### Screening antimony-doped crystals for a target change in volume per atom

This brief records a search among 14 antimony-doped crystals for a change in volume per atom of 10.244 % (tolerance 0.200 %). Each candidate is calculated in turn with VASP at the r2SCAN level.

Previous calculations give the following distances to the site's neighbours for the candidates.

| candidate | crystal structure | defect | mean distance to neighbours (Å) |
|---|---|---|---|
| Sc5Pb3 | P6_3/mcm | Sb-doped, cell of 32 atoms | 3.18 |
| ZnCd5Te5Se | P3m1 | Sb-doped, cell of 36 atoms | 2.76 |
| C | diamond | Sb-doped, cell of 32 atoms | 1.93 |
| AlMo4S8 | F-43m | Sb-doped, cell of 26 atoms | 2.65 |
| TlPbI3 | Cmcm | Sb-doped, cell of 30 atoms | 3.15 |
| ZnCd5Se3S3 | P3m1 | Sb-doped, cell of 36 atoms | 2.74 |
| CoNi3Si2 | Pmc2_1 | Sb-doped, cell of 24 atoms | 2.51 |
| K2PtCl4 | P4/mmm | Sb-doped, cell of 28 atoms | 2.65 |
| Hf3N4 | I-43d | Sb-doped, cell of 28 atoms | 2.39 |
| VRuCN | P3m1 | Sb-doped, cell of 32 atoms | 2.17 |
| CoNi3Si8 | I4/mmm | Sb-doped, cell of 24 atoms | 2.44 |
| Ge5Sn | I-4m2 | Sb-doped, cell of 30 atoms | 2.66 |
| SiGe3Sn2N8 | Pm | Sb-doped, cell of 28 atoms | 2.06 |
| Cr2CdS4 | spinel | Sb-doped, cell of 28 atoms | 2.59 |

For antimony-doped crystals, previous results indicate that the change in volume per atom is mostly smaller where the distance to the site's neighbours is larger. The choice of candidates is guided accordingly.

1. Sb-doped CoNi3Si8 is calculated first. Its change in volume per atom is 4.458 %.
2. The result is too low, so a crystal with a smaller distance to the site's neighbours is taken next: Sb-doped C, with a distance to the site's neighbours of 1.93 Å. It gives 10.235 %.

This candidate satisfies the target within the tolerance, which completes the search after two runs.